This study searches for the biaxial strain in its plane that brings the minimum direct gap of HfBrN (single layer) to 2.043 eV, to within 0.010 eV, using revTPSS calculations in VASP 6.6.1. The geometries of the crystals come from an earlier relaxation with PBEsol. Runs can be performed at 0, +1, +2 and +3 %, and at no settings in between.

We start at 0 %, where the calculation yields 2.129 eV. The opening run sat at one end of the available settings, and the value it produced was too high. The remaining candidates all lie on one side, so +1 % comes next. Its result is 2.037 eV. The result lies within the tolerance, and the search is complete after two runs. Between the runs, the value would equal 2.043 eV exactly at roughly +0.93 %, by interpolation.